# Searching crystals of four elements for a wanted formation energy

To find which of 11 crystals of four elements comes within 0.0900 eV/atom of a formation energy of -0.5090 eV/atom, I ran PBE+D3 in GPAW for one candidate at a time.

For every candidate, the mean atomic mass is known in advance:

```
candidate,mean atomic mass (u)
Mg2Ga3InO8 (R-3m),35.8
Be2CdHgS4 (P3m1),57.4
MgZnBiI (P3m1),106.4
MgZnSbI (P3m1),84.6
GaInSeS (R3m),73.9
BaSrCl2F2 (Imma),55.6
MgZnPI (P3m1),61.9
Li2ZnGe2O6 (P2),29.1
MgZnAsI (P3m1),72.9
Li3Al2GaO6 (C2/m),20.0
GaInSbAs (P3m1),95.3
```

The choice of candidates rests on earlier results for crystals of four elements: those with a higher mean atomic mass mostly have a higher formation energy.

First candidate: Be2CdHgS4, giving -0.6589 eV/atom. The value is too low, so a higher mean atomic mass is needed. MgZnPI, at 61.9 u, gives -0.5082 eV/atom. That meets the target of -0.5090 eV/atom, and the search stops after two runs.